The pressure needed for a chosen lattice parameter b in NbSbCl8 (C2/m)

For NbSbCl8 (C2/m), which pressure brings the lattice parameter b to 5.0607 Å, within 0.0030 Å? We calculate it with PBE+D3(BJ), using VASP 6.6.1. Only 0, 0.5, 1 and 2 GPa are possible settings for a run here.

We start at 0 GPa and get 5.0937 Å. The value so far is too high. Since pressure usually shortens the lattice parameters, the next setting to try is 1 GPa, and it gives 5.0592 Å. That is inside the tolerance. No further runs are needed. An interpolation between the runs puts the exact target, 5.0607 Å, near 0.957 GPa.